Task: find, among 11 films that contain silicon, a crystal whose electron affinity is 4.587 eV (tolerance 0.090 eV). Method: PBEsol, program: Quantum ESPRESSO 7.5, one candidate per run.

For each candidate, the band gap is already available from previous calculations:

<table>
<tr><th>candidate</th><th>crystal structure</th><th>film</th><th>band gap (eV)</th></tr>
<tr><td>MgSiN2(110)</td><td>I-42d</td><td>11.4 Å</td><td>2.706</td></tr>
<tr><td>LiSiNO(100)</td><td>Pca2_1</td><td>10.4 Å</td><td>3.612</td></tr>
<tr><td>CaLi2SiO4(100)</td><td>I-42m</td><td>10.1 Å</td><td>3.938</td></tr>
<tr><td>Si2Ge(11-20)</td><td>P-3m1</td><td>7.8 Å, H-capped</td><td>1.106</td></tr>
<tr><td>ZnSiP2(11-20)</td><td>R3m</td><td>7.5 Å</td><td>0.515</td></tr>
<tr><td>HfSiO4(110)</td><td>I4_1/amd</td><td>11.6 Å</td><td>4.604</td></tr>
<tr><td>TiSiN2O(010)</td><td>Cc</td><td>8.7 Å</td><td>1.769</td></tr>
<tr><td>Si3Ge2Sn(11-20)</td><td>P3m1</td><td>6.0 Å, H-capped</td><td>1.385</td></tr>
<tr><td>Si2N2O(010)</td><td>Cmc2_1</td><td>11.0 Å</td><td>3.138</td></tr>
<tr><td>NbSiC2(10-10)</td><td>P6_3mc</td><td>5.5 Å</td><td>0.157</td></tr>
<tr><td>Si2Sn(100)</td><td>I4_1/amd</td><td>4.1 Å, H-capped</td><td>1.231</td></tr>
</table>

The choice is guided by earlier results for films that contain silicon: in these, a larger band gap mostly comes with a smaller electron affinity. Si2Ge(11-20) is calculated first and gives 3.521 eV. The last result is too low, so the next candidate has a smaller band gap: NbSiC2(10-10), with 0.157 eV. It gives 4.976 eV. A line through the last two points meets the target at a band gap of about 0.411 eV. ZnSiP2(11-20), with 0.515 eV, lies closest and yields 4.819 eV. After three runs, the search stops here. The rule and the results so far place the band gap of the wanted crystal between 0.515 eV and 1.106 eV. No untried candidate has a band gap in that range. The closest value came from ZnSiP2(11-20), with 4.819 eV.